Suppose we want the minimum direct gap of GaAs (zinc blende) to be 2.01 eV, give or take 0.04 eV. What pressure is needed? Calculations with G0W0@PBEsol, using VASP, will tell us. These calculations start from crystal structures that had been relaxed with another method, namely PBEsol. Runs are possible at 0, 2, 4, 6 and 8 GPa, and at no other settings in between or beyond these.

The first run, at 0 GPa, gives 1.31 eV. Our first run sat at one end of the range of settings, and the value it gave was too low. The only way forward is towards the other end, so we try 2 GPa next and obtain 1.55 eV. A straight line through the last two runs reaches the target at about 5.8 GPa. The nearest setting available is 6 GPa, which gives 1.98 eV. That is close enough to the target of 2.01 eV, and we can stop.